**Which of the crystals that contain platinum has the wanted longitudinal speed of sound**

This search runs through 9 crystals that contain platinum, one calculation at a time, until one has a longitudinal speed of sound of 5.618 km/s, within 0.080 km/s. All calculations use MACE-MPA-0 in MACE.

The following table shows the mean atomic mass of each candidate, a property available before the search begins.

```
candidate          mean atomic mass (u)
FeNiPt2 (Pmmm)                      126
LiPt (CsCl type)                    101
Ga2PdPt5 (I4/mmm)                   153
Fe7Pt (Cmmm)                         73
FePdPt2 (P4/mmm)                    138
Fe3Co2Ni6Pt (Pm)                     69
Pt5IrSiGe2 (Pm)                     149
Cu3AgPt2 (Pm)                       115
Ni2PdPtSi3Ge (Pm)                    72
```

The choice of candidates is guided by what earlier results show for crystals that contain platinum: a higher mean atomic mass usually comes with a lower longitudinal speed of sound.

First in line is Ga2PdPt5, with a result of 4.107 km/s. This is too low, so the next candidate should have a lower mean atomic mass: LiPt, with 101 u. It gives 3.609 km/s. The rule of thumb does not hold for LiPt, whose result moved away from the target. Other things besides the mean atomic mass matter, so the search continues. Since the value falls short, the search moves to Fe3Co2Ni6Pt, whose mean atomic mass of 69 u is lower. It gives 5.570 km/s. The target of 5.618 km/s has now been reached closely enough, and this crystal ends the search after three runs.